To find which of 8 sheets that contain chromium reaches an ionisation energy of 6.523 eV within 0.040 eV, calculations with r2SCAN in VASP are made candidate by candidate. The band gap of each candidate is known from earlier calculations and is listed below.

| candidate | band gap (eV) |
|---|---|
| CrFeBr6 | 1.20 |
| TiCrCl6 | 0.60 |
| CrI3 | 1.46 |
| Cr2AsPS8 | 0.89 |
| CrPS4 | 1.47 |
| CrSBr | 0.94 |
| CrBr3 | 2.14 |
| CrGaBr6 | 2.31 |

Since earlier results for sheets that contain chromium show a larger band gap mostly going with a higher ionisation energy, the candidates are chosen accordingly.

1. The first candidate is CrFeBr6, and its ionisation energy comes out as 7.086 eV.
2. Too high a result calls for a smaller band gap, and TiCrCl6, with 0.60 eV, gives 5.765 eV.
3. Linear estimation from the last two results suggests a band gap of about 0.94 eV. Nearest among those left is CrSBr, with 0.94 eV, which gives 6.585 eV.
4. A straight line through the last two results puts the target at a band gap of about 0.91 eV. Of those left, Cr2AsPS8 comes nearest (0.89 eV), and it gives 6.225 eV.

The search ends here without a suitable crystal. Its guiding rule, applied to the results obtained so far, points to a band gap between 0.89 eV and 0.94 eV, yet no remaining candidate lies in this interval. Closest was CrSBr, with 6.585 eV.